Screening crystals of space group R3m by minimum optical phonon frequency

The task is to find which of 9 crystals of space group R3m has a minimum optical phonon frequency of 32.61 cm⁻¹, give or take 2.00 cm⁻¹. Each candidate is calculated in turn with PET-OMat-S, using UPET 0.3.1. Here is the bulk modulus for each candidate, as found in earlier calculations.

| candidate | bulk modulus (GPa) |
|---|---|
| TiCoNi3Si10 | 138 |
| Zn2TeS | 51 |
| ZnAl4As4Se | 64 |
| Al4In3As4P3 | 63 |
| Y2ZnP2Br2 | 34 |
| CdCuS2 | 62 |
| ZrTiSiN | 154 |
| InBSbP | 68 |
| CaMgTeSe | 47 |

Among crystals of space group R3m, a higher bulk modulus has mostly gone together with a higher minimum optical phonon frequency in earlier results, and the search makes use of this.

We start with TiCoNi3Si10. Its minimum optical phonon frequency is 65.66 cm⁻¹. This is too high, so the next candidate should have a lower bulk modulus: InBSbP, with 68 GPa. It gives 71.70 cm⁻¹. Against expectation, the result for InBSbP is further from the target than before. The bulk modulus is only part of the story, and the search proceeds. To bring the value down toward the target, we take CaMgTeSe, with a lower bulk modulus of 47 GPa. Its result is 85.54 cm⁻¹. Contrary to what the bulk modulus suggested, CaMgTeSe takes the result further from the target. The rule of thumb has its limits, and we carry on. To bring the value down toward the target, we take Y2ZnP2Br2, with a lower bulk modulus of 34 GPa. Its result is 31.67 cm⁻¹. That result lies within the tolerance, which makes this crystal the one being sought. The search ends after four runs.